## Finding the biaxial strain in the (0001) plane at which MgZn2SeS2 (P3m1) reaches the wanted in-plane stress

At which biaxial strain in the (0001) plane does the in-plane stress of MgZn2SeS2 (P3m1) come to -1.66 GPa, within 0.40 GPa? We answer this with PBE calculations in VASP 6.6.1. Calculations can be run at -3, -1.5, +1.5 and +3 % and at no other settings.

The first result, at +3 %, is 3.32 GPa.

The value so far is too high. Since more stretching needs more tensile stress, the next run used -1.5 %, which gave -1.89 GPa. The target, -1.66 GPa, is met within tolerance. Search complete.